For TiCu (P4/nmm), the pressure is varied until the density equals 7.312 g/cm³ within 0.040 g/cm³. Each run uses PET-MAD-S 1.6 in UPET. The available settings are restricted to 0, 5, 10, 15 and 20 GPa.

The search starts at 0 GPa, which gives 6.543 g/cm³. So far the result is too low. It is known that pressure raises the density. The next setting is therefore 10 GPa, and it yields 7.008 g/cm³.

Fitting a straight line to the last two results puts the target near 16.5 GPa. The run is made at 15 GPa, the nearest available setting, and gives 7.208 g/cm³. Continuing in the same direction, the next run is at 20 GPa. It gives 7.390 g/cm³. The target of 7.312 g/cm³ lies between the results for 15 GPa and 20 GPa, two neighbouring settings, but neither result is within the tolerance. The search ends without a match. The closest result is 7.390 g/cm³, from 20 GPa. A straight line between the two results reaches 7.312 g/cm³ at about 17.9 GPa.